Using UPET and PET-MAD-S 1.6, we sought the biaxial strain in the (001) plane at which the mean nearest-neighbour distance of K4SnS4 (P-43m) comes to 2.7678 Å, with a tolerance of 0.0008 Å. Runs are available only at -1.5, -0.75, 0, +0.75 and +1.5 %.

Starting at 0 %, we obtain 2.7663 Å.

So far the result is too low, and stretching a crystal usually moves its atoms apart. The search therefore moves to +0.75 %, with 2.7704 Å. Neither 0 % nor +0.75 %, which are neighbours among the available settings, gives a result within tolerance, although 2.7678 Å lies between the two. The nearest result is 2.7663 Å, from 0 %. Interpolating linearly gives about +0.27 %.